I searched 11 crystals that contain antimony for one with a mean nearest-neighbour distance of 2.528 Å, allowing 0.030 Å either way. The mean nearest-neighbour distance of each candidate came from a separate PBEsol+D3 calculation in SIESTA 5.4.2. Before starting, we already had the mean atomic mass for all candidates, given in the following table.

| candidate | mean atomic mass (u) |
|---|---|
| Li3Sb (Fm-3m) | 35.6 |
| Sr2AuSb (Heusler) | 123.5 |
| GaInSb2 (Ima2) | 107.0 |
| GaInSbP (Pm) | 84.3 |
| Ga3SbP2 (I-4m2) | 65.5 |
| In6SbAs3N2 (P3m1) | 88.6 |
| GaInSb2 (P3m1) | 107.0 |
| Al2Ga3Sb5 (R3m) | 87.2 |
| In6SbAs2P3 (Cm) | 87.8 |
| AlIn4SbAs4 (I-4) | 90.8 |
| BiSbTe3 (R3m) | 142.7 |

A helpful pattern from earlier work on crystals that contain antimony is that those with a higher mean atomic mass mostly have a larger mean nearest-neighbour distance. We can use that to decide which candidate to try. The search begins with GaInSb2 (Ima2). Its mean nearest-neighbour distance is 2.697 Å. The result is above the target. I therefore moved to a crystal with a lower mean atomic mass, namely AlIn4SbAs4 (90.8 u), which gives 2.569 Å. Drawing a straight line through the last two points, the target should lie near a mean atomic mass of 85.6 u. The closest remaining candidate is GaInSbP at 84.3 u, which gives 2.517 Å. That is close enough to 2.528 Å, so the search stops with this crystal.